**Finding the pressure that gives ZrO (P-62m) a target density**

We run VASP with PBEsol at several values of the pressure until the density of ZrO (P-62m) lies within 0.03 g/cm³ of 7.05 g/cm³. The setup permits runs at 0, 5, 10, 15 and 20 GPa. No intermediate or further settings enter the calculation.

At 5 GPa, the first calculation yields 7.22 g/cm³.

The current value is too high. Since pressure raises the density, the search moves to 0 GPa, which gives 7.06 g/cm³. This lies within the tolerance, and the search ends after two runs.